Calculations with PBEsol, run in VASP, are used here to find which of 13 films that contain zirconium has a density of states near the Fermi level of 0.27 states/eV per atom, within a tolerance of 0.03 states/eV per atom, testing one candidate at a time.

Previous calculations have established the mean nearest-neighbour distance of every candidate. These values are collected in the following table.

```
candidate      crystal structure                     film  mean nearest-neighbour distance (Å)
Zr2CuPt(110)                   –   9 Å, Cu at the surface                                2.705
ZrTaC2(110)               P4/mmm                    6.8 Å                                2.217
ZrNiP2(100)               P4/nmm                    3.6 Å                                2.282
ZrNi(010)                   Cmcm                    9.9 Å                                2.603
ZrNbC2(11-20)               R-3m                    8.0 Å                                2.165
Zr4CuAg(100)                C2/m                   22.7 Å                                2.850
ZrCo2Sn(110)             Heusler                    6.6 Å                                2.571
CsZr2As2(100)             I4/mmm                    4.5 Å                                2.812
Zr2Ta3C5(001)                  –  11 Å, Zr at the surface                                2.213
ZrHfCN(110)               P4/mmm                    9.2 Å                                2.207
ZrNbCN(11-20)                R3m                    9.6 Å                                2.145
SrZrPI(11-20)                R3m                    6.0 Å                                2.744
ZrTiSi2(100)                   –   7 Å, Ti at the surface                                2.488
```

Previous results for films that contain zirconium point to a pattern. Those with a larger mean nearest-neighbour distance tend to have a higher density of states near the Fermi level, and this pattern steers the search.

The calculation for ZrCo2Sn(110), the first candidate, gives 0.75 states/eV per atom. Too high, so we move to a smaller mean nearest-neighbour distance. The choice is ZrHfCN(110), whose mean nearest-neighbour distance is 2.207 Å, and its result is 0.19 states/eV per atom. A straight line through the last two results puts the target at a mean nearest-neighbour distance of about 2.259 Å. Of the candidates left, ZrNiP2(100) comes nearest (2.282 Å), and it gives 0.53 states/eV per atom. A linear estimate from the two latest results suggests a mean nearest-neighbour distance of roughly 2.225 Å. Among those not yet tried, ZrTaC2(110) is nearest, with 2.217 Å. Its result is 0.28 states/eV per atom. The value now falls within the accepted range around the target, so this is the crystal the search was after.